The task is to find, among 11 crystals with the zinc-blende structure, a crystal whose volume per atom lies within 1.00 Å³ of 24.06 Å³. Candidates are calculated one after the other with r2SCAN in the unnamed plane-wave code.

The mean atomic mass of each candidate is already known and is listed below.

| candidate | mean atomic mass (u) |
|---|---|
| SbAs | 98 |
| BiTe | 168 |
| PbS | 120 |
| SnTe | 123 |
| LiF | 13 |
| PbO | 112 |
| MgTe | 76 |
| MnAs | 65 |
| KI | 83 |
| PbTe | 167 |
| PbSe | 143 |

In earlier results for crystals with the zinc-blende structure, a larger volume per atom is mostly found together with a higher mean atomic mass. This helps in picking the next candidate.

The search starts with PbTe, which gives a volume per atom of 48.32 Å³. This is above the target, and KI is chosen next for its lower mean atomic mass of 83 u. It yields 62.34 Å³. For KI, the value moved away from the target. The mean atomic mass is evidently not the only factor, and the search continues. With the value too high, a candidate with a lower mean atomic mass follows. LiF, whose mean atomic mass is 13 u, gives 9.87 Å³. This is too low, so a crystal with a higher mean atomic mass is next: MnAs, whose mean atomic mass is 65 u. It gives 23.40 Å³. With this, the search has found the crystal it was looking for after four runs.